Finding a crystal with a chosen band gap among crystals of space group Pm-3m that contain sulfur

We search 12 crystals of space group Pm-3m that contain sulfur for a band gap of 1.38 eV, allowing 0.10 eV either way. One candidate at a time, the band gap is calculated with PBEsol in VASP.

The table below gives the formation energy for each candidate, taken from earlier calculations.

| candidate | formation energy (eV/atom) |
|---|---|
| Sr4SO3 | -2.46 |
| Y4P3S | -1.86 |
| Sr3PbS4 | -1.79 |
| Cd4SO3 | -0.80 |
| Ba4SeS3 | -2.12 |
| Ca4SO3 | -2.61 |
| LaLu3S4 | -1.94 |
| Ba4SO3 | -2.32 |
| La4Se3S | -2.07 |
| Cd4SeS3 | -0.51 |
| K8SeS3 | -1.08 |
| Mg4TeS3 | -1.20 |

For crystals of space group Pm-3m that contain sulfur, earlier results point to an opposite trend: a higher formation energy mostly means a smaller band gap. That trend guides our choice. The search opens with Ba4SO3, whose calculated band gap is 1.80 eV. The value lies above the target, so we turn to Ba4SeS3, whose formation energy of -2.12 eV/atom is higher. It comes out at 1.97 eV. The result for Ba4SeS3 moved away from the target, against the rule of thumb, so formation energy is not all that matters. The search goes on. We are too high, which points to a crystal with a higher formation energy. With -1.79 eV/atom, Sr3PbS4 fits, and it gives 1.35 eV. This crystal matches the target of 1.38 eV, so the search ends after three runs.